Using UPET 0.3.1 with PET-OMAD-S, we calculate the heat capacity at 300 K of 9 crystals that contain indium, one at a time, until one reaches 22.88 J/(K·mol of atoms) within 0.30 J/(K·mol of atoms).

Each candidate's mean atomic mass is already available, as shown below.

\begin{tabular}{lr}
\hline
candidate & mean atomic mass (u) \\
\hline
InN (rock salt) & 64.4 \\
Sc2AlIn5 (I4/mmm) & 86.4 \\
YScInN3 (P3m1) & 48.5 \\
InAlN2 (I-42d) & 42.5 \\
In3As2N (I-4m2) & 84.7 \\
Al2InN3 (I-4m2) & 35.1 \\
GaIn3Sb4 (P-43m) & 112.7 \\
Al2GaInN4 (P-42m) & 36.8 \\
InAg2Au (P-3m1) & 131.9 \\
\hline
\end{tabular}

Among crystals that contain indium, a higher mean atomic mass has mostly gone with a higher heat capacity at 300 K in earlier results. We use this to pick candidates. Our first calculation, for InAlN2, yields 17.71 J/(K·mol of atoms). The result is below the target. Next is Sc2AlIn5, with a higher mean atomic mass of 86.4 u, giving 24.92 J/(K·mol of atoms). By a linear estimate the target lies at a mean atomic mass of about 74.0 u. InN (64.4 u) is the nearest candidate left and gives 21.86 J/(K·mol of atoms). The value is too low, and In3As2N, having a higher mean atomic mass of 84.7 u, is therefore examined. It gives 23.02 J/(K·mol of atoms). This is the crystal we were after, which completes the search.